We look for a crystal among 9 copper-doped crystals that contain selenium whose maximum gap near the Fermi level is 1.90 eV, to within 0.06 eV. Each candidate is calculated separately with r2SCAN, using the unnamed plane-wave code.

We begin from values obtained in earlier calculations. The change in volume per atom of each candidate is shown below.

| candidate | crystal structure | defect | change in volume (%) |
|---|---|---|---|
| BeCd3Se2S2 | Cmm2 | Cu-doped, cell of 32 atoms | 1.08 |
| CdAg2GeTe2Se2 | C2 | Cu-doped, cell of 32 atoms | -1.59 |
| ZnCdSeS | P3m1 | Cu-doped, cell of 36 atoms | -0.96 |
| CdSe | wurtzite | Cu-doped, cell of 36 atoms | -1.83 |
| ZnCdTeSe | Cm | Cu-doped, cell of 24 atoms | -1.41 |
| MgCd2Se3 | Cmc2_1 | Cu-doped, cell of 24 atoms | -1.95 |
| Ag2HgSiTe2Se2 | C2 | Cu-doped, cell of 32 atoms | -2.10 |
| Mg2ZnSe2S | Cmc2_1 | Cu-doped, cell of 48 atoms | -0.21 |
| MgZnSe2 | P3m1 | Cu-doped, cell of 36 atoms | -0.44 |

Among copper-doped crystals that contain selenium, a larger change in volume per atom mostly goes with a larger maximum gap near the Fermi level, as earlier results show. We use this to choose which candidate to calculate.

We start with Cu-doped CdSe and obtain a maximum gap near the Fermi level of 0.87 eV. That is too low, so a crystal with a larger change in volume per atom is next: Cu-doped MgZnSe2, with a change in volume per atom of -0.44 %. It gives 1.90 eV. This value matches the target of 1.90 eV, so the crystal is the one sought, and we stop here.